**Selecting among crystals of space group R3m by longitudinal speed of sound**

The aim is to identify one of 15 crystals of space group R3m with a longitudinal speed of sound of 3.39 km/s, accurate to 0.10 km/s, and PBEsol calculations in VASP are carried out candidate by candidate. For each of the candidates, the volume per atom has already been calculated in earlier work, and these values are collected in the table below.

| candidate | volume per atom (Å³) |
|---|---|
| Ga4AsP3 | 20.701 |
| GaIn4As5 | 27.146 |
| BiSb6As | 29.699 |
| Cs2CdSeSO6 | 17.932 |
| ZnHgTeS | 26.522 |
| Li3NbTe3S | 32.099 |
| Y2AlInN4 | 12.383 |
| In4AsP3 | 26.084 |
| Al5As2P3 | 21.415 |
| MgPbTeSe | 26.919 |
| In4As3P | 27.524 |
| AlGaIn2Sb4 | 31.756 |
| Al4AsP3 | 21.058 |
| Mg2Zn3SeS4 | 21.160 |
| ZnTe | 27.948 |

For crystals of space group R3m, earlier results show that the volume per atom and the longitudinal speed of sound mostly move in opposite directions, with a larger volume per atom usually coinciding with a lower longitudinal speed of sound, and the search made use of this.

The first calculation, for MgPbTeSe, returns 3.59 km/s. As the result exceeds the target, the search turns to a crystal with a larger volume per atom, namely In4As3P (27.524 Å³), and obtains 4.20 km/s. Contrary to the guiding rule, the result for In4As3P lies further from the target, so factors other than the volume per atom also play a part. Because the last value is too high, BiSb6As is chosen next for its larger volume per atom of 29.699 Å³, yielding 3.38 km/s. The crystal thus satisfies the requirement, and the search concluded after three runs.